One at a time, 15 crystals of four elements are calculated with r2SCAN in Quantum ESPRESSO until one reaches a maximum atomic spin moment of 2.22 μB, within 0.10 μB. All calculations use structures previously relaxed with PBE.

For each candidate, the density of states near the Fermi level from earlier calculations is as follows:

| candidate | DOS within 0.2 eV of the Fermi level (states/eV per atom) |
|---|---|
| FeCoNiPd (Pmmm) | 0.59 |
| MnFe2CoB2 (Cm) | 0.51 |
| K2CoAgF6 (Fm-3m) | 0.97 |
| CrFeCN (P3m1) | 0.80 |
| TiAlCoNi (P4mm) | 0.42 |
| TiCr4CN4 (P3m1) | 0.43 |
| Ba2ZrVS6 (P-3m1) | 0.25 |
| FeCoNiPt (Pmmm) | 0.59 |
| MnFe3Pd2Pt2 (P4mm) | 0.59 |
| MnCoNiRu (Pmmm) | 1.07 |
| K2FeAuH6 (P4/mmm) | 0.37 |
| NbAlCoNi (P4mm) | 0.58 |
| Ba2TaRuO6 (Fm-3m) | 0.34 |
| CoNiPdRu (Pmmm) | 0.44 |
| Ba2TiRuO6 (Fm-3m) | 0.22 |

Among crystals of four elements, earlier results link a higher density of states near the Fermi level to a larger maximum atomic spin moment in most cases. The search uses this.

Candidate one is MnFe2CoB2, at 2.82 μB. Above the target. Next is K2FeAuH6, whose density of states near the Fermi level is lower at 0.37 states/eV per atom, giving 2.23 μB. This crystal is the one sought, and the search ends.